Using VASP with PBE+D3(BJ), we search for the biaxial strain in the (11-20) plane at which Se (P3_221) has an in-plane stress of -0.727 GPa, to within 0.200 GPa. Runs can be done at -2, -1, +1 and +2 %, but not at any setting in between or beyond.

The search begins at +1 %, with a result of 0.730 GPa. The value we have is too high, and we know that more stretching needs more tensile stress. That points us to -2 %. This run gives -1.618 GPa.

A straight line through the last two runs reaches the target at about -0.9 %. The nearest available setting is -1 %, which gives -0.781 GPa. This result is close enough, so no further runs are needed.